Calculations with PET-OMat-S in UPET are used to find the share of Ge replaced by Bi at which Pt3Ge2 (Cmcm) has a distance to the site's neighbours of 2.780 Å, to within 0.005 Å. The choice is limited to 0, 8.33, 12.5 and 25 %, because runs were possible only at these settings.

The search begins at 0 %, and the result there is 2.581 Å.

With the first run at the limit of the range and its value too low, only the settings on the far side were left to try. 12.5 % came next and gave 2.780 Å. The difference from the target is within the tolerance, and the search was complete after two runs.